**Screening crystals that contain nitrogen for a target elastic constant C33**

Among 13 crystals that contain nitrogen, which one has an elastic constant C33 of 84 GPa to within 10 GPa? I find out by calculating candidates one by one with PBE+D3(BJ), in CP2K.

For each candidate, the table gives its formation energy from earlier calculations.

| candidate | structure | formation energy (eV/atom) |
|---|---|---|
| GaAlN2 | P-4m2 | -1.014 |
| Ga4SbPN2 | I-42m | -0.038 |
| AlN | wurtzite | -1.553 |
| Al2PN | R3m | -0.722 |
| In2PN | P-4m2 | 0.037 |
| InBSbN | P3m1 | 0.144 |
| ZnGeN2 | P-6m2 | 0.646 |
| Al2PN | P-4m2 | -0.782 |
| Sn3N4 | P6_3/m | 0.378 |
| ZnSiN2 | R3m | -0.589 |
| AlBSbN | R3m | -0.199 |
| B2PN | P-4m2 | -0.393 |
| InN | wurtzite | -0.002 |

I choose candidates with the help of earlier results for crystals that contain nitrogen: in these, the formation energy and the elastic constant C33 mostly move in opposite directions, so a higher formation energy points to a lower elastic constant C33.

1. For InBSbN, the first candidate, the result is 224 GPa.
2. Too high. I therefore pick ZnGeN2, whose formation energy is higher at 0.646 eV/atom, and obtain 86 GPa.

This is the crystal I was looking for.